### Search over strain along [110] under uniaxial stress for a target Fermi velocity of Al2CoCu (P4/mmm)

A search was made for the strain along [110] under uniaxial stress that brought the Fermi velocity of Al2CoCu (P4/mmm) to 4.40 ×10⁵ m/s, within 0.01 ×10⁵ m/s, using calculations with PBEsol in VASP. Runs were possible only at the following settings: 0, +0.8, +1.6 and +2.4 %.

The initial setting was 0 %, for which 4.42 ×10⁵ m/s was obtained. Because the opening run sat at an extreme of the range and its result exceeded the target, the search continued from the one side left open. Setting +1.6 % was tried next and yielded 4.29 ×10⁵ m/s.

The results at 0 % and +1.6 % bracketed the target. A run at +0.8 %, which lay between them, gave 4.36 ×10⁵ m/s. The target of 4.40 ×10⁵ m/s lay between the results for the neighbouring settings 0 % and +0.8 %, but neither came within the tolerance. The closer of the two was 0 %, with 4.42 ×10⁵ m/s. A straight-line interpolation between the two results placed the target at about +0.27 %.